Heat capacity at 300 K across crystals that contain gallium: progress toward a match

We set out to find which of 12 crystals that contain gallium has a heat capacity at 300 K of 23.22 J/(K·mol of atoms), within 0.20 J/(K·mol of atoms), calculating the heat capacity at 300 K with PET-OMAD-S in UPET for one candidate at a time. As a starting point, the mean nearest-neighbour distance of each candidate, obtained in earlier calculations, is given in the table below.

| candidate | structure | mean nearest-neighbour distance (Å) |
|---|---|---|
| GaAlP2 | I-42d | 2.36 |
| LiGaGe | half-Heusler | 2.57 |
| GaAl3As4 | P-4m2 | 2.46 |
| Ga3Ni2 | P-3m1 | 2.41 |
| GaAuO2 | P6_3/mmc | 2.02 |
| GaB3P4 | P-43m | 2.04 |
| Ba2AlGaSi2H2 | Cm | 2.13 |
| AlGa2InP4 | I-42m | 2.38 |
| AlGa2InAs4 | P-42m | 2.49 |
| ScAlGa2N4 | Cmmm | 2.08 |
| BaGaSiH | P3m1 | 2.13 |
| Ga2PN | R3m | 2.06 |

The selection was guided by the trend seen earlier for crystals that contain gallium, in which a larger mean nearest-neighbour distance mostly comes with a higher heat capacity at 300 K. We began with GaAl3As4 and obtained a heat capacity at 300 K of 22.51 J/(K·mol of atoms). With the value below the target, we moved to LiGaGe, whose mean nearest-neighbour distance of 2.57 Å is larger, and found 23.30 J/(K·mol of atoms). The search therefore stopped with this crystal as the one being looked for.